**Tuning the minimum direct gap of GaInSeS (R3m) by biaxial strain in the (0001) plane**

The target was a minimum direct gap of 0.967 eV for GaInSeS (R3m), with a tolerance of 0.030 eV, and the setting to find was the biaxial strain in the (0001) plane. All runs used PBE+D3 in CP2K. I was limited to runs at -1.6, -0.8, 0, +0.8 and +1.6 %, so no intermediate settings were tried.

I started at +1.6 %, which gave 0.360 eV. The result from the first run, made at an end setting, was too low. Because no setting existed past that end, the search could only continue in one direction, and 0 % gave 0.641 eV. The last two runs, joined by a straight line, pointed to about -1.86 %. The closest setting I could use was -1.6 %, and it gave 0.964 eV. With that run inside the tolerance, the search was complete after three runs.